## Screening of crystals that contain titanium with respect to formation energy

For a set of 9 crystals that contain titanium, a candidate with a formation energy of -3.93 eV/atom, within 0.04 eV/atom, was sought. The calculations were performed with the unnamed code and r2SCAN, one candidate at a time.

For each candidate, the mean atomic mass is already known and is given in the table below.

```
candidate,mean atomic mass (u)
TiMo2SnTe8 (C2/m),114.9
Ti2AlC (P6_3/mmc),33.7
TiTaNb2C4 (P4mm),57.8
TiNbSi4 (Amm2),42.2
ZrTiMoN3 (Imm2),46.2
TiNiSi2 (P4/mmm),40.7
Ti2C (Fd-3m),35.9
TiTaC2 (R3m),63.2
CaTiF6 (Fm-3m),25.2
```

Among crystals that contain titanium, a higher mean atomic mass has been found in earlier results to go mostly with a higher formation energy, and the selection was guided accordingly.

The search was started with TiTaNb2C4, giving -0.82 eV/atom. The result lay above the target. Accordingly, a candidate with a lower mean atomic mass was selected, namely CaTiF6 (25.2 u), which gave -3.92 eV/atom. With this value, the crystal sought was found, and no further candidates were examined.